### Finding a chosen minimum direct gap among crystals that contain gallium

Using SIESTA with PBE, candidates among 9 crystals that contain gallium are calculated one by one until one has a minimum direct gap of 0.9 eV, within 0.1 eV. Known mean atomic masses of the candidates:

```
candidate             mean atomic mass (u)
Al2Ga3Sb2As3 (I-4m2)                 73.14
GaInAsP (R3m)                        72.61
AlGa3InN5 (Cm)                       42.10
Ga3InN4 (C2/m)                       47.50
Li3GaN2 (I4_1/amd)                   19.76
Zn3AlGaO6 (R3m)                      35.35
Ga2O3 (Cmcm)                         37.49
Sc2AlGaO6 (Cm)                       28.26
Al3Ga3In2N8 (Cm)                     39.49
```

Among crystals that contain gallium, a higher mean atomic mass mostly goes with a smaller minimum direct gap, according to earlier results. The choice follows this. Starting with Li3GaN2, the minimum direct gap comes out at 1.5 eV. The result is above target. Next comes Sc2AlGaO6, whose mean atomic mass is higher at 28.26 u, and it gives 3.6 eV. Contrary to the guide, Sc2AlGaO6 gives a result further from the target. The search goes on with the mean atomic mass as a rough pointer only. To bring the value down, Al2Ga3Sb2As3 is chosen (mean atomic mass 73.14 u, higher). Result: 0.2 eV. The result lies below the target. The next candidate therefore has a lower mean atomic mass: Ga3InN4, at 47.50 u, which gives 0.9 eV. That matches. Search done after four runs.